The aim here is to find the strain along [11-20] under uniaxial stress at which Zr6Al2Co (P-62m) has a density of 6.186 g/cm³, to within 0.008 g/cm³, using PBEsol in Quantum ESPRESSO. Runs are only possible at the following settings: 0, +1.5, +3 and +4.5 %.

Our first run is at 0 % and gives 6.252 g/cm³. So far the value is too high. Since stretching a crystal usually lowers its density, the next run moves to the side that this points to, with +3 %, and gives 6.171 g/cm³. With the target bracketed by 0 % and +3 %, a run at +1.5 % is the natural next step, and it gives 6.211 g/cm³. Between +1.5 % and +3 %, which sit next to each other among the available settings, the result crosses the target of 6.186 g/cm³. Neither one falls within the tolerance, though, so the search stops without a match. +3 % comes closest with 6.171 g/cm³, and a straight line between the two would hit the target near +2.4 %.